The question here is at which share of Te replaced by Se the effective hole mass of Mo4Te5S3 (Pm) reaches 1.84 mₑ, within 0.04 mₑ. I answer it with calculations using rev-vdW-DF2 in VASP 6.6.1. The setup allows runs at 0, 20, 60, 80 and 100 %, with no settings in between or beyond these.

The run at 80 % comes out at 1.11 mₑ.

This is below the target. To see how the value responds, I run at 20 % as well and get 1.63 mₑ.

Closer, but not there yet. I continue to 0 % and get 1.83 mₑ.

That is close enough to the target of 1.84 mₑ, and the search stops after three runs.

Below is the full list of these runs, in the order in which they were run.

```
share replaced (%),hole mass (mₑ)
80,1.11
20,1.63
0,1.83
```